Which of the films that contain tin has the surface energy we are after?

We have 17 films that contain tin and want one whose surface energy is 0.73 J/m², give or take 0.05 J/m². The surface energy is calculated with the unnamed plane-wave code at the PBE level, one crystal at a time. Earlier calculations give the mean nearest-neighbour distance for every candidate, as shown here.

```
candidate	crystal structure	film	mean nearest-neighbour distance (Å)
CoAgSn2(010)	Pmn2_1	6.9 Å	2.6559
HgSnCO(11-20)	R3m	7.2 Å	2.0388
SnPb3Te3Se(110)	P4/mmm	6.4 Å	2.9675
SnO2(0001)	P3_221	8.5 Å	1.9728
GeSnO4(001)	P2_1/c	7.7 Å	1.8656
SnSe2(110)	I-42d	13.4 Å	2.5239
Sn4PbTe4Se(110)	I4mm	12.8 Å	2.9667
LaGeSn(100)	I-4m2	4.3 Å	2.8488
Cs2SnI6(111)	Fm-3m	7.0 Å	3.1540
SnC(11-20)	P3m1	7.2 Å	1.9056
Cu3AuSn4(010)	C2/m	6.4 Å	2.6359
VSn2(010)	Fddd	4.7 Å	2.5883
Cd2Ni3Sn2(001)	C2/m	9.8 Å	2.5650
Si3Ge3Sn2C2(010)	Cm	3.8 Å	2.0463
Tl2SnCl6(111)	Fm-3m	17.8 Å	2.6795
MgSnO3(11-20)	R-3	5.3 Å	2.0151
HfSnO4(010)	Cmmm	13.8 Å	2.0358
```

A helpful pattern from earlier results on films that contain tin is that a larger mean nearest-neighbour distance usually comes with a lower surface energy. We follow it when choosing.

Our first calculation is for LaGeSn(100), and it gives 0.62 J/m².

The result is below the target, so the next candidate should have a smaller mean nearest-neighbour distance. We choose CoAgSn2(010), with 2.6559 Å, and get 0.58 J/m².

For CoAgSn2(010), the result moved away from the target, not towards it. The mean nearest-neighbour distance clearly does not tell the whole story, so the search goes on. We are below the target, so we go to Cd2Ni3Sn2(001), whose mean nearest-neighbour distance is smaller at 2.5650 Å. This gives 0.79 J/m².

If we draw a straight line through the last two results, the target falls at a mean nearest-neighbour distance of roughly 2.5910 Å. The closest remaining candidate is VSn2(010) (2.5883 Å), which gives 0.88 J/m².

This time the rule of thumb fails: VSn2(010) is further from the target than before. So mean nearest-neighbour distance is not all that counts, and we keep going. We are above the target, so we go to Cu3AuSn4(010), whose mean nearest-neighbour distance is larger at 2.6359 Å. This gives 0.76 J/m².

This is close enough, so this crystal is our answer after five runs.